# Be4Te3Se (P-4m2): density against pressure

Question: at which pressure does the density of Be4Te3Se (P-4m2) reach 5.21 g/cm³, within 0.02 g/cm³? We answer this with HSE06 calculations in VASP. Only the settings 0, 2, 4 and 6 GPa are available for runs.

The first run, at 0 GPa, gives 4.94 g/cm³.

The last result is too low. The relevant physics is that pressure raises the density. 4 GPa lies on the side this suggests. Its result is 5.22 g/cm³. That is within the tolerance of the target. The search ends here.